Objective: identify which of 11 crystals of space group P-4m2 has a formation energy of -1.0826 eV/atom, within 0.1000 eV/atom. The formation energy is calculated with TPSS in VASP, one candidate at a time. Candidate volumes per atom from earlier calculations are tabulated below.

| candidate | volume per atom (Å³) |
|---|---|
| SiSn2C | 21.75 |
| YGaN2 | 14.84 |
| ZrGeO4 | 10.76 |
| ScInN2 | 15.30 |
| GaAlN2 | 11.07 |
| In2SbAs | 32.50 |
| AlInSbAs | 29.27 |
| ZrHfO4 | 11.18 |
| SiSn2Pb | 33.18 |
| ZrHfN2F2 | 11.49 |
| AlBN2 | 8.16 |

Guide for crystals of space group P-4m2: a larger volume per atom mostly means a higher formation energy, according to earlier results.

The first candidate is In2SbAs, with a formation energy of -0.1178 eV/atom.

The result is above the target, so the next candidate has a smaller volume per atom: SiSn2C, at 21.75 Å³. It gives 0.6157 eV/atom.

Contrary to expectation, the result for SiSn2C moved away from the target. This shows that the volume per atom does not account for everything. The search continues from here. Since the value exceeds the target, AlBN2 is chosen next for its smaller volume per atom of 8.16 Å³. Result: -1.0571 eV/atom.

This crystal is the one sought. The search is complete.